For Zn2TeS (P-4m2), I searched for the biaxial strain in the (001) plane that sets its minimum direct gap to 2.36 eV, within 0.01 eV, using TASK in GPAW. The structures themselves come from an earlier relaxation with PBEsol. The settings available to me were limited to 0, +1.2, +2.4 and +3.6 %.

At 0 %, the result is 2.27 eV. Because I had started at an extreme setting and fallen short, there was only one direction left to go. I moved to +1.2 % and obtained 2.30 eV.

Fitting a straight line to the last two runs points to about +3.6 %. The nearest setting, +3.6 %, gives 2.36 eV. This is within the tolerance, so the search is over.